Search over share of Si replaced by Sn for a target mean nearest-neighbour distance of SiGe (wurtzite)

The aim was to find the share of Si replaced by Sn at which the mean nearest-neighbour distance of SiGe (wurtzite) reached 2.4282 Å, within 0.0080 Å. Each run was an LDA calculation in VASP 6.6.1. The settings open to the runs were limited to 0, 33.3, 50, 83.3 and 100 %.

A first run was made at 83.3 %, giving 2.5278 Å. The result lay above the target, and a second point was needed to find the direction. At 100 % the value was 2.6294 Å.

The direction proved wrong, and the search went to 33.3 % on the other side, where the value was 2.4251 Å. The result matched the target of 2.4282 Å within the tolerance, and no further runs were made. By interpolation between the runs, the value would be exactly 2.4282 Å at about 34.8 %.